# Adjustment of share of S replaced by N toward a set distance to the site's neighbours for Cu3SbS4 (I-42m)

The distance to the site's neighbours of Cu3SbS4 (I-42m) was to be brought to 1.962 Å, within 0.001 Å, by choosing the share of S replaced by N. Each run used PET-OMAD-S in UPET. Runs were possible only at 0, 6.25, 12.5 and 25 %.

The search started at 25 %, which gave 1.955 Å. An initial value below the target, obtained at the limit of the range, left settings on only one side to try. Next was 6.25 %: 1.962 Å. The result fell inside the tolerance, so no further runs were made. The search took two runs.